Screening films with (010) faces by ionisation energy

The search covers 12 films with (010) faces. The goal is an ionisation energy of 5.746 eV, within 0.070 eV. Each candidate is calculated in turn with PBEsol in Quantum ESPRESSO. Earlier calculations give the band gap for each candidate. They are listed below.

```
candidate           crystal structure                   film  band gap (eV)
GeSnTe2(010)                       Cm                  6.4 Å          0.239
Ga2InP3(010)                     Imm2                 11.8 Å          0.817
CsSO2F(010)                      Pnma                  6.3 Å          4.412
Zn4SeS3(010)                       Cm                  7.7 Å          2.538
Al3InN4(010)                       Cm                  6.4 Å          1.794
Zn2NCl(010)                    Pna2_1                  7.3 Å          2.246
LiC(010)                         Immm                  9.6 Å          2.809
Al3GaIn2As3P3(010)                 Cm                  6.1 Å          0.415
Li2AgCl3(010)                    Immm                  7.9 Å          2.979
AgPS3(010)                       C2/m                  6.7 Å          1.821
CaF2(010)                           –  7 Å, F at the surface          6.638
Sc4InN5(010)                     Immm                  4.5 Å          0.991
```

For films with (010) faces, earlier results link band gap and ionisation energy. A larger band gap usually comes with a higher ionisation energy. The next candidate is chosen on this basis.

The search starts with Zn2NCl(010). The result is 6.278 eV. The result lies above the target. Next is Ga2InP3(010), with a smaller band gap of 0.817 eV. It gives 5.287 eV. A straight line through the last two results reaches the target at a band gap near 1.479 eV. The closest candidate still left is Al3InN4(010) (1.794 eV), which gives 5.656 eV. A straight line through the last two results puts the target at a band gap of about 2.032 eV. Of the candidates left, AgPS3(010) is closest, at 1.821 eV. It gives 5.746 eV. This is the crystal that was sought. The search ends.